Task: find the share of Ga replaced by Al that gave GaP (wurtzite) a volume per atom of 20.81 Å³, to within 0.01 Å³. The calculations were done with MACE-MPA-0 in MACE. Only 0, 33.3, 66.7, 83.3 and 100 % were open to calculation, so the answer had to be chosen from among these values.

Starting at 100 %, we found 20.79 Å³. With the first run at the end of the available range and its result too low, every remaining candidate lay on one side. We took 83.3 % next and obtained 20.85 Å³. The search stopped at the neighbouring settings 83.3 % and 100 %. Their results enclosed the target of 20.81 Å³, yet neither came within the tolerance. Of the two, 100 % came closer, giving 20.79 Å³. Interpolating in a straight line gave an estimate of about 94 %.